Sought is the pressure that brings the minimum direct gap of Li2Te (antifluorite) to 3.270 eV, to within 0.010 eV, as calculated with PBE in SIESTA. Runs can be done only at 0, 0.5, 1 and 1.5 GPa.

A first calculation at 1.5 GPa yields 3.353 eV. Result of the first run: too high, at an extreme setting. That leaves the settings on one side only. Next: 0.5 GPa, which gives 3.208 eV. From the last two runs, a linear estimate gives about 0.93 GPa. Of the settings available, 1 GPa is nearest: 3.271 eV. Since this lies within the tolerance of the target value, no further runs are needed.